Question: which of the 10 crystals of space group Pm reaches an effective electron mass of 0.574 mₑ, within 0.010 mₑ? It is answered by calculating one candidate at a time with rSCAN in VASP. All structures come from an earlier relaxation with PBE, a different method. The band gap of each candidate is known from earlier calculations:

```
candidate    band gap (eV)
HfGe5N8               2.01
SiGe3SnPbN8           0.92
ScAl3O6               3.48
Si2GeSnO8             2.66
Al3GaO6               3.81
Li8Ge2SO7             3.34
ZrSiGe3SnN8           1.79
Al2Ga6P7N             1.04
Ge5SnN8               1.78
Al3InO6               2.13
```

For crystals of space group Pm, earlier results suggest that a larger band gap mostly comes with a larger effective electron mass. The candidates are picked with this in mind.

Starting with SiGe3SnPbN8, the result is 0.237 mₑ. Too low. Next is Li8Ge2SO7, chosen for its larger band gap of 3.34 eV, and it gives 0.573 mₑ. Since this result meets the target within the tolerance, this crystal is the answer.